I searched 12 crystals that contain zirconium for a mean nearest-neighbour distance of 2.212 Å, allowing 0.040 Å either way, calculating one candidate at a time with PET-OMat-S in UPET.

For all candidates the mean atomic mass was known beforehand, as listed here.

```
candidate,structure,mean atomic mass (u)
ZrSi2GeO8,P3m1,29.00
ZrTi3Si4,Cmc2_1,43.40
ZrTi2Nb2N5,R3m,44.28
ZrTe,NiAs type,109.41
ZrNbO4,R-3m,41.35
ZrS,zinc blende,61.64
ZrAl3,Cu3Au type,43.04
Zr4Al2CN,P-3m1,55.61
ZrTi2PdSi4,Pmmm,50.71
BaZrAl8,C2/m,44.44
ZrTi2GeO8,Cm,32.30
ZrHfN2,P3m1,74.43
```

Earlier results show that, among crystals that contain zirconium, a higher mean atomic mass mostly goes with a larger mean nearest-neighbour distance. This guided which candidate I tried next.

I started with Zr4Al2CN, whose mean nearest-neighbour distance came out as 2.465 Å.

To bring the value down, I turned to a crystal with a lower mean atomic mass. That was ZrNbO4, at 41.35 u, which gave 2.190 Å.

Since this result is within the tolerance, I stopped here. This is the crystal the search was for.